**Setting the maximum zone-centre phonon frequency without LO shift of ScAlO3 (R3c) by adjusting the biaxial strain in the (0001) plane**

Using VASP at the PBEsol level, I search for the biaxial strain in the (0001) plane that brings the maximum zone-centre phonon frequency without LO shift of ScAlO3 (R3c) to 681 cm⁻¹, with a tolerance of 3 cm⁻¹. Only the settings -1.5, 0, +1.5 and +3 % could be computed, so the answer has to be chosen from among them.

At +3 %, the first calculation yields 662 cm⁻¹. My first result, obtained at one limit of the settings, was below the target. With only one direction left to explore, I ran 0 % next and obtained 700 cm⁻¹. Drawing a straight line through the two most recent results, I place the target at about +1.5 %. The calculation at +1.5 %, the closest setting available, yields 681 cm⁻¹. This matches the target of 681 cm⁻¹ within the tolerance, so I stopped the search after three runs.

For completeness, I list every run in the sequence in which it was carried out.

| strain (%) | max. phonon at Γ, no LO shift (cm⁻¹) |
|---|---|
| 3 | 662 |
| 0 | 700 |
| 1.5 | 681 |